Using w2dynamics with PBEsol+DMFT, we calculate the maximum instantaneous d-shell moment of one candidate at a time until one of the 13 crystals that contain selenium comes within 0.10 μB of 4.84 μB. The crystal structures were relaxed beforehand with a different method, r2SCAN. DMFT describes the paramagnet at 600 K.

Earlier calculations provide the maximum lasting d-shell moment for all candidates, listed here.

| candidate | structure | max. lasting moment of a d shell (μB) |
|---|---|---|
| TiZnCu2Se2S2 | C2 | 0.04 |
| MnCu3Se2S2 | Cmm2 | 2.25 |
| RuSe4 | C2/m | 0.04 |
| MgTiSe3 | R-3 | 0.02 |
| NiCu3Se2S2 | Cmm2 | 0.18 |
| PdTeSe | P3m1 | 0.03 |
| VSe | WC type | 0.56 |
| Ti5SeS3 | Cm | 0.23 |
| TiSe | WC type | 0.07 |
| NbSe | WC type | 0.15 |
| MnBeSe2 | P-4m2 | 4.80 |
| FeSe | rock salt | 3.80 |
| TiZnCu2Se2S2 | Fmm2 | 0.04 |

Earlier results for crystals that contain selenium suggest a trend: a larger maximum lasting d-shell moment usually comes with a larger maximum instantaneous d-shell moment. The choice of candidates follows this trend.

The first candidate is Ti5SeS3, and its maximum instantaneous d-shell moment comes out as 1.64 μB.

The result is below the target, so the next candidate should have a larger maximum lasting d-shell moment. We take MnBeSe2, whose maximum lasting d-shell moment is 4.80 μB, and get 4.82 μB.

This result agrees with 4.84 μB within the tolerance, and the search ends with this crystal after two runs.